Selecting a crystal by formation energy from among crystals that contain hafnium

Target: a formation energy of -2.02 eV/atom, within 0.10 eV/atom, among 12 crystals that contain hafnium. Candidates are calculated sequentially with PBEsol in Quantum ESPRESSO 7.5. Earlier calculations give the following values of mean nearest-neighbour distance for the candidates.

| candidate | structure | mean nearest-neighbour distance (Å) |
|---|---|---|
| HfTi2W3N6 | P3m1 | 2.160 |
| Zr2HfCN2 | P3m1 | 2.274 |
| NaHf2BiO6 | Fm-3m | 2.201 |
| SrHfSe3 | cubic perovskite | 2.791 |
| Hf2N | rutile | 2.212 |
| ZrHf3N4 | Pmmm | 2.241 |
| BaLa2HfO6 | P2_1/c | 2.185 |
| BaCaZrHfO6 | I-4 | 2.184 |
| Zr2HfAl3Ni3 | Amm2 | 2.551 |
| Hf2TiVSi4 | Pmmm | 2.572 |
| Hf3Rh3SiGe2 | P-6 | 2.554 |
| BaSrHfNbO6 | F-43m | 2.198 |

In earlier results for crystals that contain hafnium, crystals whose mean nearest-neighbour distance is larger mostly have a formation energy that is higher as well. This trend steers the search.

We begin with BaLa2HfO6, which gives -3.35 eV/atom.

The result lies below the target. We therefore move to a larger mean nearest-neighbour distance and try Zr2HfAl3Ni3 (2.551 Å), which gives -0.66 eV/atom.

The result lies above the target. We therefore move to a smaller mean nearest-neighbour distance and try Zr2HfCN2 (2.274 Å), which gives -1.67 eV/atom.

As the value exceeds the target, a crystal with a smaller mean nearest-neighbour distance is chosen next. This is BaSrHfNbO6, at 2.198 Å, and the result is -3.17 eV/atom.

From the last two results, a linear estimate places the target at about 2.256 Å in mean nearest-neighbour distance. Among those left, ZrHf3N4 is nearest, with 2.241 Å, and returns -1.96 eV/atom.

This crystal meets the target of -2.02 eV/atom, which concludes the search after five runs.